## Search for a target formation energy among crystals that contain molybdenum

The question is which of 11 crystals that contain molybdenum has a formation energy of -0.33 eV/atom, within 0.02 eV/atom. The formation energy is calculated with PET-OMat-S+D3(BJ) in UPET 0.3.1, one candidate at a time.

Each candidate's mean atomic mass, which is known in advance, appears in the following table.

```
candidate    structure  mean atomic mass (u)
WMoSe3S             Cm                 91.46
WMoSe2S2         P-6m2                 83.64
WMoTe2Se2       Pmn2_1                115.49
W2Mo2Te3Se5       P3m1                111.44
Mo4Te3Se5           Pm                 96.79
WMo3S8            Cmcm                 60.68
MoTeSe             R3m                100.84
W2MoSe2S4           Cm                 83.31
MoSeS             P3m1                 68.99
WMoTe2Se2           Pm                115.49
Mo4Te3Se4S        P3m1                 92.88
```

Among crystals that contain molybdenum, a higher mean atomic mass has in earlier results mostly gone with a higher formation energy, which served as a guide in choosing the next candidate. Starting with WMoSe3S, the calculation gives a formation energy of -0.71 eV/atom. As the value is below the target, WMoTe2Se2 (Pmn2_1) is chosen next for its higher mean atomic mass of 115.49 u, and it gives -0.34 eV/atom. This crystal is therefore the one that was sought, and the search ended there.